At which pressure does the lattice parameter c of CuPt (P4/mmm) reach 3.737 Å, to within 0.003 Å? We answer this with CHGNet 0.3.0 calculations in the chgnet package. The set of possible settings is limited to 0, 1.5, 3, 4.5 and 6 GPa.

Our first run is at 0 GPa. It yields 3.771 Å.

The current result is too high. We know that pressure usually shortens the lattice parameters, so we move to 3 GPa, and the value there is 3.739 Å. The result lies within the tolerance, and the search is done after two runs.